At what strain along [010] under uniaxial stress does Ge3Sn5 (Cm) attain a mean nearest-neighbour distance of 2.6264 Å, to within 0.0008 Å? Calculations with PBEsol in GPAW 26.7.0 are used to answer this. Calculations are available only at the following settings: 0, +1, +2 and +3 %.

The search begins at 0 %, where the result is 2.6239 Å. The result up to this point is too low. Given that stretching a crystal usually moves its atoms apart, the setting +1 % is examined next. It gives 2.6280 Å. The search ends without a setting that satisfies the tolerance. Between the neighbouring settings 0 % and +1 % the result passes the target of 2.6264 Å, but neither is close enough. The best available is +1 %, at 2.6280 Å. Linear interpolation places the target at about +0.6 %.